Among 13 crystals that contain arsenic, the one with a maximum zone-centre phonon frequency without LO shift of 199.5 cm⁻¹, within 10.0 cm⁻¹, was sought. The maximum zone-centre phonon frequency without LO shift was calculated for one candidate at a time at the PBEsol level with VASP 6.6.1. For each candidate, the volume per atom obtained in earlier calculations is summarized in the table below.

```
candidate          volume per atom (Å³)
AlInAsN (Pmm2)                     18.2
Al4AsP3 (P-43m)                    21.0
Ga3In3AsP5 (P3m1)                  23.1
PtAs2 (Pnnm)                       18.5
In5Sb3As2 (R3m)                    32.0
Li2AuAsS4 (P-42m)                  20.4
Al3GaAs2P2 (Pm)                    21.6
Al2GaSbAs2 (Imm2)                  24.8
Al3GaSb2As2 (Pm)                   25.9
Zn2As2O7 (C2/m)                    11.9
AlInBiAs (R3m)                     30.0
TaNb3As2P2 (Cm)                    16.3
Al2GaSb2As (Cm)                    27.0
```

For crystals that contain arsenic, earlier results indicate that the maximum zone-centre phonon frequency without LO shift is mostly lower when the volume per atom is larger. This relation was applied in selecting the candidates.

A value of 369.2 cm⁻¹ was obtained for the first candidate, Ga3In3AsP5. This result is too high, so a crystal with a larger volume per atom was chosen next: Al2GaSb2As, whose volume per atom is 27.0 Å³. It gave 340.2 cm⁻¹. As the value was too high, In5Sb3As2 was taken next because of its larger volume per atom of 32.0 Å³. A value of 205.3 cm⁻¹ was obtained. With this value, the crystal sought was found, and no further candidates were examined.